Finding the biaxial strain in the (001) plane at which MgZnCd6Hg2Te10 (Pm) reaches a chosen strain normal to the plane

The aim here is to find the biaxial strain in the (001) plane at which the strain normal to the plane of MgZnCd6Hg2Te10 (Pm) reaches 1.5 %, within 0.2 %. This is done with calculations using PBE in VASP 6.6.1. Calculations can only be carried out at the following settings: -2, -1, +1 and +2 %.

The search starts at -1 %, where the result is 0.8 %. The current result is too low. From physics it is known that a crystal that is stretched in a plane usually gets thinner across it. Following this, the next run used -2 % and gave 1.5 %. The result is within the tolerance, so the search is complete after two runs.